Crystals of space group P4/mmm: selection by bulk modulus

Which of 9 crystals of space group P4/mmm has a bulk modulus of 45.6 GPa, within 6.0 GPa? To answer this, the bulk modulus is calculated for one candidate at a time with PBEsol in GPAW 26.7.0. Each candidate's volume per atom, from earlier calculations, appears in the table below.

\begin{tabular}{lr}
\hline
candidate & volume per atom (Å³) \\
\hline
CdPbSe2 & 25.28 \\
Sr2CaPbO & 25.40 \\
GaInTe2 & 26.84 \\
BaNa2IN & 25.80 \\
LuIn2Si & 20.84 \\
BaPbBi2 & 32.48 \\
HfRuN2 & 10.63 \\
Na2TaNbO6 & 12.27 \\
ScAlIn2O6 & 11.35 \\
\hline
\end{tabular}

Earlier results for crystals of space group P4/mmm show that those with a larger volume per atom mostly have a lower bulk modulus, and this guides the choice. First in line is ScAlIn2O6. Its calculated bulk modulus is 165.8 GPa. Because the last result is too high, CdPbSe2 is chosen next for its larger volume per atom, 25.28 Å³. It yields 59.8 GPa. A straight line through the last two results places the target at a volume per atom of about 27.15 Å³. Of the remaining candidates, GaInTe2 comes closest (26.84 Å³), and it gives 52.7 GPa. The value is above the target. Moving to a larger volume per atom, the search turns to BaPbBi2 (32.48 Å³), which gives 42.8 GPa. This crystal is therefore the one sought, and the search ends.